The question here is at which strain along [0001] under uniaxial stress the transverse strain of Cu2TeSe (P-6m2) reaches 0.617 %, within 0.060 %. We answer it with PET-OMAD-S calculations in UPET. The calculations are restricted to the following settings: -1.6, -0.8, +0.8 and +1.6 %.

Starting at +1.6 %, we obtain −0.676 %. With the value too low, the choice of the next setting follows from the fact that a crystal that is stretched in one direction usually shrinks across it. Accordingly, −0.8 % is tried next, and it yields 0.299 %. Drawing a straight line through the two most recent points gives roughly −1.58 % for the target. The closest setting we can use is −1.6 %, and it yields 0.621 %. The search is therefore complete after three runs.